Which of 10 crystals of three elements has a minimum direct gap of 2.381 eV, within 0.100 eV? To answer this, GLLB-SC calculations in GPAW 26.7.0 were run for one candidate at a time. Structure relaxation had been done earlier with PBE. The table below gives the known mean atomic mass of every candidate.

<table>
<tr><th>candidate</th><th>mean atomic mass (u)</th></tr>
<tr><td>BaTiO3 (P4mm)</td><td>46.6</td></tr>
<tr><td>CaCN2 (R-3m)</td><td>20.0</td></tr>
<tr><td>ZnGeO3 (R3c)</td><td>37.2</td></tr>
<tr><td>Hg2As3I (C2/c)</td><td>125.5</td></tr>
<tr><td>ZnCd4Te5 (Imm2)</td><td>115.3</td></tr>
<tr><td>Si6GeSn (Cm)</td><td>45.0</td></tr>
<tr><td>Cd3SeS2 (P3m1)</td><td>80.1</td></tr>
<tr><td>AlInP2 (P3m1)</td><td>50.9</td></tr>
<tr><td>Si7SnC8 (Cm)</td><td>25.7</td></tr>
<tr><td>CsPbCl3 (I4/mcm)</td><td>89.3</td></tr>
</table>

Earlier results for crystals of three elements showed that those with a higher mean atomic mass mostly had a smaller minimum direct gap. This trend guided the choice of candidates.

The first calculation, for BaTiO3, returned 4.177 eV. Since the value exceeded the target, Cd3SeS2 was chosen for its higher mean atomic mass of 80.1 u. Its result was 1.623 eV. Since the value fell short of the target, AlInP2 was chosen for its lower mean atomic mass of 50.9 u. Its result was 2.423 eV. This crystal met the target, so the search stopped here.